**Finding a target density among crystals of space group R-3m that contain oxygen**

This search goes through 13 crystals of space group R-3m that contain oxygen, calculating the density of each in turn with PBEsol in the unnamed code, until one reaches 7.4 g/cm³ within 0.1 g/cm³. Listed below: the known mean atomic mass of all candidates.

```json
[
  {"candidate": "Mg3ZnSn2O8", "mean atomic mass (u)": 36},
  {"candidate": "NiPdO2", "mean atomic mass (u)": 49},
  {"candidate": "MgZnO2", "mean atomic mass (u)": 30},
  {"candidate": "LiInO2", "mean atomic mass (u)": 38},
  {"candidate": "Zn2Cd3O5", "mean atomic mass (u)": 55},
  {"candidate": "LuCuO2", "mean atomic mass (u)": 68},
  {"candidate": "Zn2Sn3O5", "mean atomic mass (u)": 57},
  {"candidate": "Ca3Ta2O8", "mean atomic mass (u)": 47},
  {"candidate": "NaBiO2", "mean atomic mass (u)": 66},
  {"candidate": "BaHgO2", "mean atomic mass (u)": 92},
  {"candidate": "Mg6SnO7", "mean atomic mass (u)": 27},
  {"candidate": "BaCaO2", "mean atomic mass (u)": 52},
  {"candidate": "GaCuO2", "mean atomic mass (u)": 41}
]
```

Guiding the choice is a trend from earlier results for crystals of space group R-3m that contain oxygen: those with a higher mean atomic mass mostly have a higher density.

1. Starting with Mg6SnO7 gives 4.4 g/cm³.
2. Below target, so the search moves to a higher mean atomic mass: NaBiO2 at 66 u gives 7.3 g/cm³.

The search ends here, after two runs: this crystal meets the target, 7.4 g/cm³.